Finding the pressure that gives KLaTiO4 (P4/nmm) a target volume per atom

This search aims to find the pressure at which KLaTiO4 (P4/nmm) attains a volume per atom of 13.55 Å³, to within 0.04 Å³, using LDA calculations in CP2K. Only the settings 0, 2.5, 5 and 7.5 GPa were available for the calculations, and any answer must be drawn from them.

Starting at 7.5 GPa, the calculation returns 12.82 Å³. The value so far was too low. Because pressure lowers the volume per atom, the next run used 2.5 GPa, which gave 13.27 Å³. Drawing a straight line through the last two results places the target near −0.6 GPa. The run at 0 GPa, the nearest possible setting, gives 13.53 Å³. The result falls within the tolerance, which ends the search after three runs.